In this exercise we ask at which biaxial strain in the plane normal to [111] the volume per atom of Be2C (Fm-3m) reaches 6.67 Å³, within 0.02 Å³. We answer it with PBE calculations in the unnamed plane-wave code. Only the settings -2.08, -0.83, -0.42, 0 and +0.83 % are open to us, so we work with these.

Our first try is at 0 %, and it comes out at 6.76 Å³.
The value so far is too high. Since stretching a crystal usually gives it more volume, the next setting should be −0.42 %. It gives 6.71 Å³.
A straight line through the last two runs reaches the target at about −0.76 %. The nearest available setting is −0.83 %, and it gives 6.66 Å³.
That is close enough to the target of 6.67 Å³, and we can stop.

The table below lists every run described above, in the order in which it was made.

```
strain (%),volume per atom (Å³)
0,6.76
-0.42,6.71
-0.83,6.66
```